VSnSe4 (P-3m1): transverse strain as a function of strain along [11-20] under uniaxial stress

For VSnSe4 (P-3m1), the strain along [11-20] under uniaxial stress was sought at which the transverse strain equalled 0.480 % to within 0.050 %. The transverse strain was calculated with PBE+D3(BJ) using VASP. No settings other than -2, -1, +1 and +2 % could be used for the runs.

The first run, at +1 %, gave -0.324 %. The current value was too low, and because a crystal that is stretched in one direction usually shrinks across it, the search turned to the side this implied. At -1 % the result was 0.305 %. A linear estimate put the target at approximately -1.6 %. The closest setting that could be used was -2 %, where the result was 0.578 %. The search therefore found no suitable setting. Of the two neighbouring settings -2 % and -1 %, whose results lay on either side of the target of 0.480 %, -2 % was closer, with 0.578 %. Linear interpolation gave an estimate of about -1.6 %.